The search is for one of 11 crystals that contain molybdenum with a density of states near the Fermi level of 0.86 states/eV per atom, give or take 0.03 states/eV per atom. Each candidate is calculated in turn with PBE in the unnamed code. From previous calculations, the candidates have these values of mean nearest-neighbour distance:

<table>
<tr><th>candidate</th><th>mean nearest-neighbour distance (Å)</th></tr>
<tr><td>CuRh2Mo2 (I4mm)</td><td>2.686</td></tr>
<tr><td>NbMoAs2 (P-3m1)</td><td>2.587</td></tr>
<tr><td>TaMoCN (P3m1)</td><td>2.199</td></tr>
<tr><td>Ti2V2WMo (C2/m)</td><td>2.694</td></tr>
<tr><td>NiMo (P4/mmm)</td><td>2.554</td></tr>
<tr><td>BaMoO3 (cubic perovskite)</td><td>2.198</td></tr>
<tr><td>WMoC (I-4m2)</td><td>2.083</td></tr>
<tr><td>Co2NiMo (Pmm2)</td><td>2.463</td></tr>
<tr><td>AgMo (CsCl type)</td><td>2.790</td></tr>
<tr><td>ZrHfMo2Si4 (Pmm2)</td><td>2.579</td></tr>
<tr><td>WMo3N4 (C2/m)</td><td>2.174</td></tr>
</table>

For crystals that contain molybdenum, earlier results show that mean nearest-neighbour distance and density of states near the Fermi level tend to rise together: a larger mean nearest-neighbour distance mostly means a higher density of states near the Fermi level. We use this to pick the next candidate.

NbMoAs2 goes first, and its density of states near the Fermi level comes out at 0.47 states/eV per atom. The value lies below the target. A crystal with a larger mean nearest-neighbour distance should help, so AgMo (2.790 Å) is next, giving 1.41 states/eV per atom. A linear estimate from the last two results points to a mean nearest-neighbour distance near 2.671 Å. Of those still untested, CuRh2Mo2 is closest at 2.686 Å, and it comes out at 0.80 states/eV per atom. Drawing a straight line through the last two points suggests a mean nearest-neighbour distance of roughly 2.696 Å. The nearest remaining candidate is Ti2V2WMo (2.694 Å), which gives 1.25 states/eV per atom. The trail ends here without a match. The pattern in the data points to a mean nearest-neighbour distance somewhere between 2.686 Å and 2.694 Å, but no candidate that is still untested lies in that range. Of the crystals we did try, CuRh2Mo2 came nearest, with 0.80 states/eV per atom.